The aim is to find, among 10 crystals that contain arsenic, one with a formation energy of -0.895 eV/atom (tolerance 0.040 eV/atom). Each candidate is calculated in turn with AM05 in Quantum ESPRESSO.

For guidance, the known mean atomic mass of every candidate is listed below.

```
candidate,mean atomic mass (u)
In3AsP2 (I-4m2),80.2
ZnAuAs (half-Heusler),112.4
Ga4SbAsP2 (P-42m),67.2
In4SbAsP2 (P-42m),89.7
Ca3SbAs (Pm-3m),63.4
BaLiAs (P-6m2),73.1
ZnHgAs (half-Heusler),113.6
In3Sb2As (I-4m2),110.5
GaInBiAs (R3m),117.1
Al4BiAs3 (P3m1),67.7
```

The choice is guided by earlier results for crystals that contain arsenic, where a higher mean atomic mass mostly came with a higher formation energy. The calculated formation energy of Ga4SbAsP2, the first candidate, is -0.272 eV/atom. The result is too high. Ca3SbAs, whose mean atomic mass is 63.4 u and so lower, gives -0.882 eV/atom. This crystal meets the target within the tolerance. Total: two runs.